## Point defects in crystals that contain selenium with a target change in volume per atom: a computational search

To identify which of 12 point defects in crystals that contain selenium has a change in volume per atom of 1.08 % within 0.20 %, we compute the change in volume per atom of individual candidates sequentially with LDA in GPAW 26.7.0. Previously calculated values of the distance to the site's neighbours are available for all candidates and are reported in the table that follows.

\begin{tabular}{lrrr}
\hline
candidate & crystal structure & defect & mean distance to neighbours (Å) \\
\hline
TlSe & I4/mcm & As-doped, cell of 32 atoms & 2.662 \\
Pb3SeS2 & P-3m1 & Te-doped, cell of 24 atoms & 3.092 \\
Mg3SeS2 & P-3m1 & Te-doped, cell of 24 atoms & 2.759 \\
InSbTe2Se & R3m & 25\% Bi & 2.935 \\
Zr2Hf2Se5S3 & P3m1 & 20\% Cl & 2.611 \\
ZnCdSeS & P3m1 & In-doped, cell of 36 atoms & 2.556 \\
Ti2TeSe2S & P-3m1 & 25\% P & 2.372 \\
HfSe2 & CdI2 type & Cl-doped, cell of 27 atoms & 2.642 \\
Bi2SeO2 & I4/mmm & 20\% Te & 3.520 \\
Sb2TeSe2 & R-3m & 12.5\% Mg & 2.857 \\
PdTeSe & P3m1 & Cl-doped, cell of 27 atoms & 2.591 \\
NbWSe2S2 & P3m1 & 25\% Bi & 3.046 \\
\hline
\end{tabular}

Earlier results for point defects in crystals that contain selenium show that those with a larger distance to the site's neighbours mostly also have a larger change in volume per atom. This tendency guides the choice of candidates.

We begin with Bi2SeO2 with 20% Te, for which the change in volume per atom comes out as 1.92 %. The result being too high, the search proceeds to Te-doped Pb3SeS2, whose distance to the site's neighbours of 3.092 Å is smaller. It returns 1.42 %. A linear estimate from the two most recent results suggests a distance to the site's neighbours of approximately 2.801 Å. The nearest remaining candidate is Te-doped Mg3SeS2, with 2.759 Å, which yields 2.48 %. Contrary to the rule of thumb, Te-doped Mg3SeS2 moved the result away from the target. Evidently the distance to the site's neighbours does not account for everything, and the search goes on. With the result too high, In-doped ZnCdSeS is selected for its smaller distance to the site's neighbours (2.556 Å). Its calculated value is 1.13 %. Its result meets the target of 1.08 %, so this is the crystal that was looked for.